We want to find the pressure that brings the density of NbO2 (I4_1/amd) to 6.148 g/cm³, within 0.020 g/cm³. The density is calculated with PET-OMAD-S, using UPET. Only the settings 0, 3, 6 and 9 GPa can be used for the calculations.

The first run, at 0 GPa, gives 5.906 g/cm³. The value so far is too low. Since pressure raises the density, the next run moves to 3 GPa, which gives 6.005 g/cm³. A straight line through the last two runs reaches the target at about 7.3 GPa. The nearest available setting is 6 GPa, which gives 6.099 g/cm³. The direction was right, but the step was not large enough. A run further on, at 9 GPa, gives 6.187 g/cm³. Between 6 GPa and 9 GPa, two adjacent settings, the result passes through 6.148 g/cm³, yet neither setting lands within the tolerance. The closest result is 6.187 g/cm³, from 9 GPa. A linear estimate places 6.148 g/cm³ at roughly 7.7 GPa.